### Finding the share of Ti replaced by Hf that gives TiO2 (P4_2/mnm) a chosen volume per atom

Calculations with MACE-MPA-0 in MACE 0.3.16 are used to answer one question: at which share of Ti replaced by Hf does TiO2 (P4_2/mnm) reach a volume per atom of 12.7 Å³, within 0.1 Å³? Not every setting can be computed. The runs are limited to 0, 25, 50, 75 and 100 %.

We start at 75 %. The result is 12.2 Å³. We are below the target so far. To learn which way to go, we calculate at 100 % as well, which gives 12.7 Å³. The run at 100 % gives 12.7 Å³, which is close enough to 12.7 Å³. The search ends after two runs.